**Finding a target density among crystals of two elements**

17 crystals of two elements. Looking for a density of 5.845 g/cm³ (within 0.200 g/cm³). One calculation per candidate, SCAN in VASP.

Mean atomic mass for all candidates, known beforehand:

```
candidate          mean atomic mass (u)
MoN (WC type)                        55
HfSi2 (fluorite)                     78
NbP (rock salt)                      62
NbCu (NiAs type)                     78
YN (rock salt)                       51
PbS2 (I4/mcm)                        90
ZnTe (wurtzite)                      96
AlP (WC type)                        29
Zr2Ni (I4/mcm)                       80
Al2O3 (R-3c)                         20
BeO (zinc blende)                    13
NbPt2 (I4/mmm)                      161
TiN (P6_3/mmc)                       31
ZnS (wurtzite)                       49
SiGe (Pmc2_1)                        50
AlAs (Pa-3)                          51
LaC2 (I4/mmm)                        54
```

We pick using a trend seen before in crystals of two elements. Those with a higher mean atomic mass mostly have a higher density. The trend is not assumed beyond crystals of two elements.

NbPt2 first. Result: 16.752 g/cm³. Over target, so lower mean atomic mass next. Candidate SiGe, mean atomic mass 50 u. Result: 3.921 g/cm³. Linear estimate for mean atomic mass: 67 u. NbP is closest among those left, with 62 u. Value 6.299 g/cm³. From the last two results, a straight line points to a mean atomic mass of about 60 u. Ran MoN (55 u): 9.079 g/cm³. MoN breaks the trend. Cannot rely on mean atomic mass alone. Search goes on. Over target, so lower mean atomic mass next. Candidate YN, mean atomic mass 51 u. Result: 5.843 g/cm³. This is the crystal we were looking for. The search ends.